Density of crystals of space group R-3m that contain copper: search for a target value

The search looks among 14 crystals of space group R-3m that contain copper for one with a density of 5.48 g/cm³, within 0.20 g/cm³. Candidates are calculated one by one with PBE in Quantum ESPRESSO 7.5. The mean atomic mass is already known for each candidate:

```
candidate	mean atomic mass (u)
Cu2SeO	55.5
CuSbF4	43.5
AlCu	45.3
NiCu3	62.3
Zn2Cu3	64.3
Co3Ni3Cu2	60.0
TaCuN2	68.1
InCuO2	52.6
Cu3Pd2	80.7
Al2Cu3Ru3	68.5
CuScO2	35.1
Al2Co2Cu	47.1
MgMn3Cu2O8	31.7
Mn3Cu2O5	37.2
```

For crystals of space group R-3m that contain copper, earlier results link the mean atomic mass to the density: where the mean atomic mass is higher, the density is mostly higher. The choice of candidates follows this.

1. A first calculation for Cu3Pd2 yields 9.96 g/cm³.
2. Too high, so the search moves to a lower mean atomic mass. AlCu, with 45.3 u, gives 5.48 g/cm³.

This crystal satisfies the target, and no further candidates are needed.